At which biaxial strain in the (010) plane does the volume per atom of Cu2AuPd6Sn3 (Pmmm) reach 15.71 Å³, within 0.01 Å³? This is determined by calculations with r2SCAN in the unnamed code. No settings other than -2.25, -1.5, -0.75 and 0 % were considered in the calculations.

A first run is made at 0 %. It gives 15.85 Å³. The next run used −0.75 %, which gave 15.79 Å³. This setting was chosen on the side indicated by physics, since stretching a crystal usually gives it more volume and the preceding value was too high. By a linear estimate from the last two runs, the target lies at about −1.75 %. The run is made at the nearest available setting, −1.5 %, and gives 15.71 Å³. The deviation from the target is within the tolerance. The search was therefore closed.